Finding the biaxial strain in the (0001) plane that gives GeSb2Te2Se2 (R-3m) a chosen volume per atom

The question is: what biaxial strain in the (0001) plane brings the volume per atom of GeSb2Te2Se2 (R-3m) to 26.70 Å³, to within 0.06 Å³? The calculations use LDA in CP2K. Only the following settings can be used in a run: -3, -1.5, 0, +1.5 and +3 %.

At 0 %, the first run gives 26.09 Å³. At this point the result is too low. It is known that stretching a crystal usually gives it more volume. Applying this, the next setting is +1.5 %, and the run gives 26.43 Å³. A straight line through the last two runs reaches the target at about +2.7 %. The nearest available setting is +3 %, and it gives 26.72 Å³. This result is within the tolerance, and the search ends after three runs.